## Finding a crystal with the wanted c-axis product of resistivity and mean free path among crystals of space group P3m1

We have 11 crystals of space group P3m1 and want the one whose c-axis product of resistivity and mean free path is 5.37 ×10⁻¹⁶ Ω m², give or take 0.80 ×10⁻¹⁶ Ω m². Using PBEsol in Quantum ESPRESSO 7.5, we compute the c-axis product of resistivity and mean free path candidate by candidate. For reference, these are the Fermi velocities of the candidates from earlier calculations.

| candidate | mean Fermi velocity (×10⁵ m/s) |
|---|---|
| Nb2CN | 3.655 |
| TaNbN | 6.479 |
| ZrNbSi | 4.404 |
| WMoSiC | 4.422 |
| TiMoGe | 2.665 |
| HfWC | 2.242 |
| AlWCN | 4.024 |
| AlWAsC | 6.550 |
| Cu2RhIr | 3.669 |
| TaVC | 2.597 |
| TaRuCN | 3.101 |

Among crystals of space group P3m1, a higher Fermi velocity mostly goes with a smaller c-axis product of resistivity and mean free path, according to earlier results. That helps us pick the next candidate.

The first candidate is ZrNbSi, and its c-axis product of resistivity and mean free path comes out as 19.40 ×10⁻¹⁶ Ω m².

The value is too high. Going to a higher Fermi velocity, the next candidate is TaNbN at 6.479 ×10⁵ m/s, giving 9.50 ×10⁻¹⁶ Ω m².

Above the target, so we choose AlWAsC, whose Fermi velocity of 6.550 ×10⁵ m/s is higher, and obtain 4.85 ×10⁻¹⁶ Ω m².

This is the crystal we were looking for, found after three runs.